We are looking for a crystal among 13 crystals of three elements with an effective hole mass of 0.50 mₑ, give or take 0.04 mₑ. Each candidate is calculated in turn with SCAN in VASP. These calculations start from structures that had already been relaxed with rev-vdW-DF2.

Here is the band gap of each candidate, taken from earlier calculations.

```
candidate  structure  band gap (eV)
W3MoSe8         Pmm2            1.1
Sn3Se2S4        P3m1            1.1
ZnPtO2        P4/nmm            1.1
MgSnS2          P4mm            1.0
SnPbBr4         P2/m            2.3
GeSnO2        P2_1/m            1.4
GeSnS2        Pmc2_1            1.1
CdSnO2        P4/nmm            1.1
MgSn3O4         P4mm            1.3
CdSn3O4         P4mm            0.5
WMoTe4         P-6m2            0.8
CrClO           P2/c            2.7
GeSnO2        Cmc2_1            1.8
```

Among crystals of three elements, a larger band gap has mostly gone together with a larger effective hole mass in earlier results, which helps guide the choice here.

The first candidate, CdSnO2, gives 0.72 mₑ. Too high, so the next candidate should have a smaller band gap. We take WMoTe4 (0.8 eV) and get 0.51 mₑ. The result falls inside the tolerance, so this crystal is the one we were after.